**Finding a target lattice parameter a within crystals of the Cu3Au type**

I look among 11 crystals of the Cu3Au type for one with a lattice parameter a of 4.0435 Å within 0.0200 Å, calculating each candidate in turn with r2SCAN+rVV10 in VASP.

The mean atomic mass of each candidate is already known and is listed below.

| candidate | mean atomic mass (u) |
|---|---|
| Cd3Pd | 110.91 |
| ZnPt3 | 162.66 |
| YPt3 | 168.54 |
| NiAg3 | 95.58 |
| Ti3Au | 85.14 |
| CdPt3 | 174.41 |
| Ti3Cu | 51.79 |
| ZnAu3 | 164.07 |
| Ni3Pt | 92.79 |
| MnNi3 | 57.75 |
| GaNi3 | 61.45 |

Among crystals of the Cu3Au type, those with a higher mean atomic mass have mostly shown a larger lattice parameter a in earlier results. I relied on this when selecting candidates.

1. My first calculation is for Cd3Pd and gives 4.1889 Å.
2. That is too high, so I take a crystal with a lower mean atomic mass next: Ti3Au, with 85.14 u. It gives 4.0436 Å.

This crystal meets the target of 4.0435 Å, which ends the search.